# Setting the strain along [001] under uniaxial stress to get the target volume per atom for Ga2SbAs (P-4m2)

My goal was a volume per atom of 26.80 Å³ for Ga2SbAs (P-4m2), within 0.01 Å³, by adjusting the strain along [001] under uniaxial stress. I did the calculations in Quantum ESPRESSO 7.5 at the PBE level. Any run I do has to be at one of -1, -0.5, 0, +0.5 and +1 %, as no other settings are possible.

Starting at 0 %, I got a value of 26.86 Å³.

The value so far was too high. Since stretching a crystal usually gives it more volume, I knew which side to go to, and the next run at −1 % gave 26.75 Å³.

A straight line through the last two runs reaches the target at about −0.55 %. The nearest setting I could use was −0.5 %, and it gave 26.80 Å³.

Close enough to the target, so I stopped here.